Searching among crystals that contain aluminium for a target band gap

The task is to find, among 13 crystals that contain aluminium, a crystal whose band gap is 1.098 eV, within 0.080 eV. Each candidate is calculated in turn with PBE as implemented in Quantum ESPRESSO 7.5.

The table below lists the formation energy of the candidates, as obtained in earlier calculations.

```
candidate,structure,formation energy (eV/atom)
AlGa2InO6,P-3m1,-1.912
Al2CoPt,P4/mmm,-0.736
ZrTaAlC3,C2/c,-0.351
Al2Ga2Sb3As,Pm,-0.214
Al4GaInSb6,P3m1,-0.151
MgAl2Se4,spinel,-0.945
Al2Ga3Sb3N2,R3m,0.028
AlGa3Sb2P2,Pmm2,-0.250
Al4B4P7N,Cm,-0.193
AlNi3,Cu3Au type,-0.435
TiAl5CoW,P4/mmm,-0.174
AlSbO4,P3_221,-1.845
ZnAlCuP2,Pmmm,0.099
```

Earlier results for crystals that contain aluminium show that those with a higher formation energy mostly have a smaller band gap. This tendency guides the choice among the candidates.

Starting with ZrTaAlC3, we obtain a band gap of 0.000 eV. With the result below the target, we continue with MgAl2Se4, whose formation energy is lower at -0.945 eV/atom. It gives 1.753 eV. The last two results define a straight line that reaches the target at a formation energy of about -0.723 eV/atom. The nearest candidate still available is Al2CoPt, with -0.736 eV/atom, and its result is 0.000 eV. For the wanted crystal, the guiding rule and the computed results point to a formation energy in the range from -0.945 eV/atom to -0.736 eV/atom. None of the candidates not yet tried lies within that range, and so the search stops after the three runs. The nearest value we obtained was 1.753 eV, for MgAl2Se4.